For AlAu2PbO4 (P-6m2), the task is to locate the biaxial strain in the (0001) plane that gives a density of 9.787 g/cm³, with a tolerance of 0.030 g/cm³. The runs are done with PET-OMat-S in UPET 0.3.1. Runs exist for 0, +1, +2 and +3 % and for no other settings, so the question has to be answered on this grid.

The search begins at +3 %, where the value is 9.704 g/cm³.

As stretching a crystal usually lowers its density, and the present value is too low, the search moves towards +1 %. With this setting we obtain 9.979 g/cm³.

Drawing a straight line through the last two results, we expect the target near +2.4 %. We run the closest available setting, +2 %, and obtain 9.839 g/cm³.

Since +2 % and +3 % are adjacent settings and the target of 9.787 g/cm³ lies between their results, the search cannot be refined any further. Neither result is within the tolerance. We report +2 % as the closer one, with 9.839 g/cm³. Drawing a straight line between the two results, the target would be reached at about +2.4 %.